### A target density of states near the Fermi level among crystals that contain molybdenum

Calculations with PW91 in GPAW 26.7.0 are made, candidate by candidate, to find which of 11 crystals that contain molybdenum reaches a density of states near the Fermi level of 0.51 states/eV per atom within 0.03 states/eV per atom. Structural relaxation had been carried out separately, with PBE, prior to these calculations. The table below lists the known mean atomic mass of each candidate.

```
candidate   structure  mean atomic mass (u)
MoGeCS          P-6m2                    53
VMoN2           P-3m1                    44
Hf2VMoSi4        Pmmm                    77
HfMoN2          P-3m1                    76
ZrHf2MoSi4       Pmmm                    82
Hf2NbMoSi4       Pmmm                    82
CrMoB8           C2/m                    23
NbMoN2           R-3m                    54
MnMo             R-3m                    75
Ta2Mo            Fmmm                   153
Cr2WMoN4         P3m1                    55
```

Earlier results for crystals that contain molybdenum show that those with a higher mean atomic mass mostly have a higher density of states near the Fermi level. For crystals that contain molybdenum, this is used to guide the choice.

1. A value of 0.81 states/eV per atom is calculated for the first candidate, Hf2VMoSi4.
2. A lower mean atomic mass is sought because the last value is too high. The candidate VMoN2 (44 u) is taken and gives 0.50 states/eV per atom.

This is the crystal that was looked for. The search is concluded after two runs.